The goal is the strain along [111] under uniaxial stress at which In4Se3S (Pm-3m) has a volume per atom of 24.01 Å³, to within 0.01 Å³. Runs use PBEsol in VASP. Runs are only possible at the settings -1.5, 0, +1.5 and +3 %.

The first run, at +3 %, gives 24.07 Å³. So far the result is too high. It is known that stretching a crystal usually gives it more volume, so +1.5 % is the next setting to try. It gives 24.01 Å³. This matches the target of 24.01 Å³ within tolerance. The search stops after two runs.